It was to be found at which pressure the lattice parameter c of BaZrN2 (P4/nmm) comes to 8.582 Å, within 0.030 Å. For this, calculations were run with BLYP in the unnamed plane-wave code. The answer has to be looked for among 0, 4, 8, 12 and 16 GPa, since runs are possible at these settings only.

The first run, at 12 GPa, gave 8.181 Å.

So far the value is too low. The next setting, 8 GPa, was picked on the side indicated by the fact that pressure usually shortens the lattice parameters, and it gave 8.295 Å.

The last two runs, joined by a straight line, reach the target at about -2.1 GPa. The run at 0 GPa, the nearest available setting, gave 8.596 Å.

This lies within the tolerance, and the search was stopped after three runs.